A search over biaxial strain in the (0001) plane for the wanted minimum direct gap of MgAlInO4 (R3m)

Here is the question. At which biaxial strain in the (0001) plane does the minimum direct gap of MgAlInO4 (R3m) reach 2.790 eV, within 0.009 eV? We answer it with PBEsol calculations in VASP. Nothing between the listed points is computed. The available settings are -0.8, 0, +0.8 and +1.6 %.

At +1.6 %, the first run gives 2.663 eV. At the extreme setting used first, the computed value is too low. The remaining settings lie on a single side, and +0.8 % is taken next. It gives 2.724 eV.

Draw a straight line through the last two runs. It hits the target at about −0.07 %. The nearest setting we can use is 0 %, and it gives 2.784 eV. That result falls inside the tolerance. The search ends here, with three runs in total.